The question was at which pressure the lattice parameter a of Zr2AuBiO6 (P4/mmm) reaches 4.0670 Å, within 0.0030 Å. It was answered by calculations with PBE in Quantum ESPRESSO. No runs can be made at settings other than 0, 1.5, 3 and 6 GPa.

First, a run at 0 GPa was made, giving 4.0836 Å.

Because the result so far was too high and pressure usually shortens the lattice parameters, 1.5 GPa was chosen next. It gave 4.0686 Å.

The tolerance is met by this value, so the search was concluded.